### Target change in volume per atom in gallium-doped crystals

The question is which of 13 gallium-doped crystals has a change in volume per atom of 0.68 %, within 0.10 %. The change in volume per atom is calculated with MACE-MPA-0 in MACE, one candidate after the other. The table lists the distance to the site's neighbours of each candidate from earlier calculations.

```
candidate    crystal structure                      defect  mean distance to neighbours (Å)
ZnCu2SiS4               Pmn2_1  Ga-doped, cell of 32 atoms                             2.30
Si4Ge3Sn                    Cm  Ga-doped, cell of 32 atoms                             2.43
FeNi3                   I4/mmm  Ga-doped, cell of 32 atoms                             2.54
SrTiO3        cubic perovskite  Ga-doped, cell of 35 atoms                             1.99
CaAl2              cubic Laves  Ga-doped, cell of 24 atoms                             2.82
CdSnAs2                   R-3m  Ga-doped, cell of 28 atoms                             2.68
Ti3Co3Si2Ge                P-6  Ga-doped, cell of 27 atoms                             2.55
Sc2Al                 P6_3/mmc  Ga-doped, cell of 36 atoms                             3.08
MoSiGe                    I4mm  Ga-doped, cell of 27 atoms                             2.71
ScTaSi2O8                I-4m2  Ga-doped, cell of 36 atoms                             1.81
SiGeO4                    Pnc2  Ga-doped, cell of 24 atoms                             1.97
Zn4BeTe2Se3               Imm2  Ga-doped, cell of 30 atoms                             2.58
Si2Ge3Sn                  P3m1  Ga-doped, cell of 36 atoms                             2.50
```

The choice follows a trend seen in earlier results for gallium-doped crystals. When the distance to the site's neighbours is larger, the change in volume per atom is mostly smaller.

1. Candidate 1 is Ga-doped Sc2Al, with a result of -0.18 %.
2. Below the target, so we move to a smaller distance to the site's neighbours. Ga-doped MoSiGe has 2.71 Å and gives 0.70 %.

This crystal is the match. The search took two runs.